**Finding the biaxial strain in the (110) plane that gives GaCuSe2 (I-42d) a chosen onset of strong absorption**

For GaCuSe2 (I-42d), an onset of strong absorption of 2.80 eV is targeted, with a tolerance of 0.01 eV. The biaxial strain in the (110) plane is varied, and each setting is calculated with HSE06 in VASP 6.6.1. The search is restricted to -1.6, -0.8, 0, +0.8 and +1.6 %, since runs are possible at these settings alone.

Starting at +0.8 %, the calculation returns 2.70 eV.
Since the value is too low and one run gives no direction, the next run is at +1.6 %. It yields 2.65 eV.
Drawing a straight line through the last two points places the target near −0.80 %. At −0.8 %, the nearest setting, the result is 2.78 eV.
The change was in the right direction but insufficient. The search continues at −1.6 %, which yields 2.80 eV.
With 2.80 eV at −1.6 %, the target is reached. This took four runs.